The aim was to find the pressure that brings the mean nearest-neighbour distance of BaSrTi2O6 (P4/mmm) to 2.157 Å, within a tolerance of 0.001 Å, on the basis of PBE calculations carried out in VASP 6.6.1. Runs can be carried out only at 0, 1.5, 3 and 6 GPa, with no intermediate settings.

Starting at 1.5 GPa, we obtain 2.150 Å.

It is known that pressure usually brings the atoms closer together. As the value reached so far is too low, the search moves to the side this points to, where 0 GPa gives 2.157 Å. The value is within the tolerance, which ends the search.